The question is at which biaxial strain in the (001) plane the in-plane stress of BaTe (rock salt) reaches 1.520 GPa, within 0.200 GPa. Calculations with PBEsol in Quantum ESPRESSO answer it. Calculations are available only at -2, -1, +1 and +2 %, so the answer must be chosen from these settings.

At -1 %, the starting point, the result is -0.925 GPa. The value so far is too low. Since more stretching needs more tensile stress, the next run uses +1 %, which gives 0.801 GPa. A linear estimate places the target at about +1.8 %. At +2 %, the nearest available setting, the result is 1.496 GPa. This meets the target of 1.520 GPa within the tolerance, and no further runs are needed.